Band gap of Sc2InN3 (Immm) as a function of strain along [100] under uniaxial stress

At what strain along [100] under uniaxial stress does the band gap of Sc2InN3 (Immm) come to 1.06 eV, to within 0.01 eV? I looked for it with AM05, run in Quantum ESPRESSO 7.5. The crystal structures had been relaxed beforehand with PBE, a different method from the one used here. The settings available to me are -3.6, -2.4, -1.2 and 0 %, and nothing in between.

The first run, at -2.4 %, gives 0.96 eV.

That lies below the target. A second run at -3.6 % was needed to find the direction. It gives 0.86 eV.

The linear estimate from the last two runs is about -1.2 %. I used -1.2 %, the closest setting, and got 1.06 eV.

That is close enough to the target of 1.06 eV, and I stopped there.

Below are all the runs I just described, in the order they were made.

| strain (%) | band gap (eV) |
|---|---|
| -2.4 | 0.96 |
| -3.6 | 0.86 |
| -1.2 | 1.06 |